**Search over strain along [100] under uniaxial stress for a target volume per atom of Sc3CoBC3 (Cm)**

At which strain along [100] under uniaxial stress does the volume per atom of Sc3CoBC3 (Cm) reach 11.526 Å³, within 0.009 Å³? Calculations with PET-OMat-S in UPET 0.3.1 are used to find it. The available settings are -1.5, -0.75, 0, +0.75 and +1.5 %, and runs at any other setting are not possible.

Run 1, at 0 %: 11.548 Å³. The search moves to -1.5 %, because the value is too high and stretching a crystal usually gives it more volume. At -1.5 % the result is 11.460 Å³. Next is -0.75 %, between -1.5 % and 0 %, whose results enclose the target. It gives 11.505 Å³. -0.75 % and 0 % are adjacent and their results straddle 11.526 Å³. Neither is close enough. -0.75 % gives the smaller deviation, with 11.505 Å³. On a straight line, 11.526 Å³ would be reached at about -0.38 %.

For reference, the runs described so far, in the order they were made:

| strain (%) | volume per atom (Å³) |
|---|---|
| 0 | 11.548 |
| -1.5 | 11.460 |
| -0.75 | 11.505 |